I looked among 14 crystals of four elements for a longitudinal speed of sound of 6.64 km/s, within 0.10 km/s. The longitudinal speed of sound was calculated for one candidate after another, with PET-OMat-S in UPET.

Earlier calculations give the volume per atom of all candidates, as listed below.

```
candidate           volume per atom (Å³)
ZrHfNbN3 (Imm2)                    11.62
NaVZnO4 (Cmcm)                     12.65
ZrHfCN (Pm)                        12.36
TiNbCrN3 (P-3m1)                    9.79
Al5AgWMo (P4/mmm)                  15.61
SrLiTiH6 (F-43m)                   12.64
NiIrRuGe (P4mm)                    13.40
AlGaPN (Pmc2_1)                    15.40
NiIrSiGe (Pmn2_1)                  14.28
NaCrMoS4 (P2/m)                    20.26
Ti2VWO8 (C2/m)                     11.11
Li2TiCoAs2 (P-4m2)                 15.98
Ta3NbN4O4 (Cm)                     13.81
TaNb3VN5 (Cm)                      10.62
```

For crystals of four elements, earlier results indicate that a larger volume per atom mostly goes with a smaller value of longitudinal speed of sound, and I chose the candidates with this in mind.

The first candidate is NiIrRuGe, and its longitudinal speed of sound comes out as 4.86 km/s. Too low, so I looked for a smaller volume per atom and took TiNbCrN3 (9.79 Å³). The result is 7.88 km/s. A straight line through the last two results puts the target at a volume per atom of about 11.27 Å³. Of the remaining candidates, Ti2VWO8 comes closest (11.11 Å³), and it gives 7.55 km/s. Since the result is too high, the next candidate has a larger volume per atom. I chose SrLiTiH6 (12.64 Å³), which gives 5.45 km/s. A straight line through the last two results puts the target at a volume per atom of about 11.77 Å³. Of the remaining candidates, ZrHfNbN3 comes nearest, at 11.62 Å³. It gives 6.59 km/s. This crystal meets the target of 6.64 km/s, and I ended the search here.